Question: which of 9 crystals that contain aluminium has a shear modulus of 31.6 GPa, within 1.0 GPa? The shear modulus is calculated with PET-OMat-S in UPET 0.3.1, one candidate at a time.

Each candidate has a known formation energy from earlier work. The values are these:

| candidate | formation energy (eV/atom) |
|---|---|
| AlGaNi2 (Heusler) | −0.51 |
| Al2BSbAs2 (P3m1) | 0.08 |
| TiAl2 (Cmmm) | −0.44 |
| Al5Co (R-3c) | −0.10 |
| TiAlCoCu (P4mm) | −0.37 |
| Al4As3P (I-42m) | −0.52 |
| Ta2Al3Ru3 (Pmmm) | −0.44 |
| Al4NiCu2Ag (Pmmm) | −0.24 |
| Ti3Al2Mo (P-3m1) | −0.36 |

In crystals that contain aluminium, the shear modulus is mostly lower where the formation energy is higher. Earlier results show this, and we use it to choose. The search begins with TiAl2, whose shear modulus is 73.5 GPa. The last result is too high. So a crystal with a higher formation energy is next: Al2BSbAs2, with 0.08 eV/atom. It gives 32.2 GPa. The result is within the tolerance. The search ends with this crystal.